Search over biaxial strain in the (001) plane for a wanted density of Cs2TlBiBr6 (Fm-3m)

At which biaxial strain in the (001) plane does the density of Cs2TlBiBr6 (Fm-3m) reach 4.417 g/cm³ within 0.008 g/cm³? Determined by calculations with PBE in GPAW. Only the settings -0.75, 0, +0.75 and +1.5 % are available for runs.

Starting at 0 %, the result is 4.357 g/cm³. Current value: too low. Because stretching a crystal usually lowers its density, the search moves to -0.75 % and obtains 4.413 g/cm³. The search is complete after two runs, as this result lies within tolerance.